The question here: at what strain along [001] under uniaxial stress does the density of Ti5C2N3 (I4/mmm) reach 5.21 g/cm³, within 0.01 g/cm³? We answer it with PET-OMat-S calculations in UPET 0.3.1. Keep in mind that the runs are limited to -3, -1.5, 0, +1.5 and +3 %.

We start at 0 % and get 5.16 g/cm³. We are too low at the moment. Recall that stretching a crystal usually lowers its density. Following that, we try −1.5 % next, which gives 5.21 g/cm³. This is within the tolerance, and no further runs are needed.